For Rb6CuAuO2 (P-6m2), the biaxial strain in the (0001) plane is sought at which the mean nearest-neighbour distance equals 2.895 Å to within 0.002 Å. The runs were made in VASP with PBEsol. The choice of setting is confined to 0, +1.2, +2.4 and +3.6 %, as runs cannot be performed anywhere else.

A first run was made at +1.2 %, giving 2.882 Å. With the value so far being too low, the search is moved towards +3.6 %, because stretching a crystal usually moves its atoms apart. This run gives 2.905 Å. Drawing a straight line through the last two results gives about +2.6 % for the target. At +2.4 %, the nearest setting available, 2.894 Å was found. The search was completed after three runs: +2.4 % gives 2.894 Å, which meets the target.

All runs described above are listed below in the order in which they were carried out.

| strain (%) | mean nearest-neighbour distance (Å) |
|---|---|
| 1.2 | 2.882 |
| 3.6 | 2.905 |
| 2.4 | 2.894 |